## Searching crystals of two elements for a given transverse speed of sound

One candidate at a time, PET-OMAD-S calculations in UPET give the transverse speed of sound of 13 crystals of two elements until one reaches 2.65 km/s, within 0.10 km/s.

Candidates and their mean nearest-neighbour distance, from earlier calculations:

| candidate | structure | mean nearest-neighbour distance (Å) |
|---|---|---|
| GaP | P4_2/mnm | 2.34 |
| Al4Cu | I4/mmm | 2.68 |
| ZrN | NiAs type | 2.27 |
| BeSe | zinc blende | 2.22 |
| BaPb2 | CdI2 type | 3.23 |
| KO | P6_3/mmc | 2.12 |
| NbPd2 | Immm | 2.77 |
| In4Se3 | R-3m | 2.87 |
| HgTe | zinc blende | 2.82 |
| BaSi2 | P4_132 | 2.74 |
| TaNb3 | Fm-3m | 2.84 |
| LiI | zinc blende | 2.74 |
| TaAu | P4/mmm | 2.85 |

In earlier results on crystals of two elements, mean nearest-neighbour distances and transverse speeds of sound mostly move in opposite directions: a larger mean nearest-neighbour distance, a lower transverse speed of sound. That guides the choice.

To begin, GaP was calculated. It gives 2.97 km/s.

Too high. A crystal with a larger mean nearest-neighbour distance comes next: Al4Cu, at 2.68 Å. It gives 3.03 km/s.

Mean nearest-neighbour distance pointed one way, but the result for Al4Cu went the other. The rule of thumb has limits. To bring the value down, the next candidate has a larger mean nearest-neighbour distance: HgTe (2.82 Å). It returns 1.05 km/s.

Below target, so BaSi2 is chosen for its smaller mean nearest-neighbour distance of 2.74 Å. It yields 2.78 km/s.

The last result is above the target, so the search moves to a larger mean nearest-neighbour distance. NbPd2, with 2.77 Å, gives 2.72 km/s.

With this result, the crystal sought is identified.